Looking through crystals of space group Pm-3m that contain oxygen for a set value of lattice parameter a

This search goes through 10 crystals of space group Pm-3m that contain oxygen one at a time, calculating the lattice parameter a with r2SCAN in VASP, until one reaches 5.0439 Å within 0.0400 Å.

The mean atomic mass is available for all the candidates, as follows.

```
candidate,mean atomic mass (u)
Mg3FeO4,24.1
Sr3SnO,79.5
Mg4SeO3,28.0
Hf3TiO8,59.3
Mg3SiO,23.4
Ba3SnO,109.3
VO,33.5
Cd3HgO4,75.2
Hf3NbO8,63.0
Ca3SnO,51.0
```

The choice is steered by earlier results for crystals of space group Pm-3m that contain oxygen, in which mean atomic mass and lattice parameter a mostly rise together, a higher mean atomic mass going with a larger lattice parameter a.

1. Starting with VO: 3.8987 Å.
2. That is too low, so a crystal with a higher mean atomic mass is next: Ba3SnO, whose mean atomic mass is 109.3 u. It gives 5.4650 Å.
3. On a straight line through the last two results, the target would lie at a mean atomic mass of roughly 88.9 u. Among the remaining candidates Sr3SnO comes closest, with 79.5 u. It gives 5.1528 Å.
4. Linear estimate from the last two results: a mean atomic mass of about 69.1 u. The closest remaining candidate is Hf3NbO8, at 63.0 u, which gives 5.0210 Å.

That is the one. Four runs in all.